### Choice of the biaxial strain in the (001) plane for a wanted volume per atom in Ta3Al5 (Pmmm)

For Ta3Al5 (Pmmm), a volume per atom of 15.9 Å³ is wanted, within 0.1 Å³. The biaxial strain in the (001) plane that gives it is found from PBE calculations in CP2K. The runs are limited to -2, -1, 0, +1 and +2 %.

The starting point is +1 %. There, 16.5 Å³ is found. -1 % is chosen next. The reason is that the current value is too high and stretching a crystal usually gives it more volume. The run at -1 % gives 16.1 Å³. A straight line through the last two results points to about -2.0 %. The closest available setting, -2 %, gives 15.9 Å³. At -2 %, 15.9 Å³ is obtained. This meets the target of 15.9 Å³. In all, three runs were made.